## Identifying a crystal with a prescribed formation energy among crystals that contain thallium

To find a crystal among 12 crystals that contain thallium whose formation energy equals -2.41 eV/atom within 0.07 eV/atom, we calculated the formation energy candidate by candidate using PBE+U in VASP 6.6.1.

Each candidate's mean atomic mass was known beforehand and is given in the table below.

```
candidate            mean atomic mass (u)
CsMnTlO3 (Cmcm)                      73.4
CaGd2Tl2Cu13 (R-3m)                  88.3
TlFeNiF6 (C2/c)                      48.1
MnTlAg2F7 (Imma)                     55.3
K2TlFeF6 (Fm-3m)                     45.2
GaTlNiF6 (P-31c)                     49.6
HfMnTlF7 (Cmcm)                      57.1
Cr3TlF10 (Fm-3m)                     39.3
LaTlFeO4 (Cmme)                      66.2
Mn5Tl3O14 (P31m)                     50.5
Tl6FeO4 (P6_3mc)                    122.4
Tl2Ni2Si2O7 (Ama2)                   53.4
```

The choice of candidates was guided by earlier results for crystals that contain thallium, in which a higher mean atomic mass mostly goes together with a higher formation energy.

The first candidate, CaGd2Tl2Cu13, gives a formation energy of -0.12 eV/atom. This is above the target, so we turned to a crystal with a lower mean atomic mass, namely K2TlFeF6 (45.2 u), which gives -2.70 eV/atom. A straight line through the last two results puts the target at a mean atomic mass of about 50.0 u. Of the candidates left, GaTlNiF6 comes nearest, with 49.6 u. It gives -2.44 eV/atom. With agreement within the tolerance, this crystal is the one sought, found after three runs.